# Matching a required maximum zone-centre phonon frequency without LO shift within crystals that contain molybdenum

This entry searches 11 crystals that contain molybdenum for a maximum zone-centre phonon frequency without LO shift of 596 cm⁻¹ within 10 cm⁻¹, calculating one candidate at a time by PET-OMat-S in UPET 0.3.1. The following table collects the mean nearest-neighbour distances of the candidates, taken from earlier calculations.

```json
[
  {"candidate": "NbAlRhMo", "structure": "P4mm", "mean nearest-neighbour distance (Å)": 2.697},
  {"candidate": "HfMoN2", "structure": "P312", "mean nearest-neighbour distance (Å)": 2.236},
  {"candidate": "HfNb3Mo2C3", "structure": "P3m1", "mean nearest-neighbour distance (Å)": 2.175},
  {"candidate": "CoNiMoSi3", "structure": "R3m", "mean nearest-neighbour distance (Å)": 2.341},
  {"candidate": "Ta3Mo5Si8", "structure": "Pmm2", "mean nearest-neighbour distance (Å)": 2.542},
  {"candidate": "MoTe2O9", "structure": "P-3m1", "mean nearest-neighbour distance (Å)": 1.904},
  {"candidate": "TiCo2MoSi2", "structure": "P2_1/m", "mean nearest-neighbour distance (Å)": 2.374},
  {"candidate": "IrMoSi", "structure": "half-Heusler", "mean nearest-neighbour distance (Å)": 2.535},
  {"candidate": "Cu3Mo2", "structure": "P4/nmm", "mean nearest-neighbour distance (Å)": 2.582},
  {"candidate": "K4PtMoF12", "structure": "R-3m", "mean nearest-neighbour distance (Å)": 2.208},
  {"candidate": "TiCu2Mo", "structure": "Pmmm", "mean nearest-neighbour distance (Å)": 2.610}
]
```

For crystals that contain molybdenum, earlier results show that a lower maximum zone-centre phonon frequency without LO shift mostly comes with a larger mean nearest-neighbour distance. This guides my choice among the candidates.

I start with CoNiMoSi3 and obtain 360 cm⁻¹.

That is too low, so I turn to a crystal with a smaller mean nearest-neighbour distance: HfNb3Mo2C3, whose mean nearest-neighbour distance is 2.175 Å. It gives 629 cm⁻¹.

A straight line through the last two results puts the target at a mean nearest-neighbour distance of about 2.195 Å. Of the candidates left, K4PtMoF12 comes nearest with 2.208 Å, and it gives 593 cm⁻¹.

With this result the crystal matches the target, and I stop.